Goal: a shear modulus of 20.69 GPa, to within 0.70 GPa. The candidates are 11 crystals of three elements. Stillinger-Weber calculations in LAMMPS are run for one at a time. Below is the mean nearest-neighbour distance of each candidate, taken from earlier calculations.

```
candidate         mean nearest-neighbour distance (Å)
Zn2HgS3 (P6_3mc)                               2.3658
Zn2TeSe (Pmc2_1)                               2.5123
CdHgS2 (P3m1)                                  2.5292
Cd5Se4S (Imm2)                                 2.5836
CdHg2Te3 (Imm2)                                2.7984
Hg6Se5S (P3m1)                                 2.6067
Zn3Te2S (C222)                                 2.4737
Cd2HgTe3 (P3m1)                                2.8010
Hg3Se2S (I-4m2)                                2.5886
Zn3CdS4 (P-43m)                                2.3765
ZnCd4S5 (Imm2)                                 2.4550
```

Among crystals of three elements, a larger mean nearest-neighbour distance mostly goes with a lower shear modulus. Earlier results show this. We use it to pick the next candidate. We start with Zn3CdS4. The result is 35.66 GPa. Above target, so the search turns to a larger mean nearest-neighbour distance. Hg6Se5S has 2.6067 Å and gives 19.61 GPa. The linear estimate is a mean nearest-neighbour distance of about 2.5912 Å. Nearest among the rest is Hg3Se2S, with 2.5886 Å. Its result is 20.38 GPa. It meets the tolerance. This crystal is the answer, found after three runs.